The target was a lattice parameter b of 3.6123 Å, within 0.0020 Å, for ZnSiSe3 (Cm), to be reached by choosing the pressure. The calculations were done with rVV10 in the unnamed plane-wave code. The calculations could be set up only at the following settings: 0, 0.5, 1, 1.5 and 2 GPa.

The search began at 2 GPa, which gave 3.5932 Å.
The last value was too low. The next setting, 1 GPa, was taken from the side indicated by the fact that pressure usually shortens the lattice parameters, and the run gave 3.6076 Å.
A linear estimate from the last two runs put the target at about 0.67 GPa, so the next run was at 0.5 GPa, the closest setting available. It gave 3.6153 Å.
Between the adjacent settings 0.5 GPa and 1 GPa, the result passed through 3.6123 Å without either value landing within the tolerance. The recorded best was 0.5 GPa, with 3.6153 Å. On a straight line between the two results, the target would be reached at about 0.69 GPa.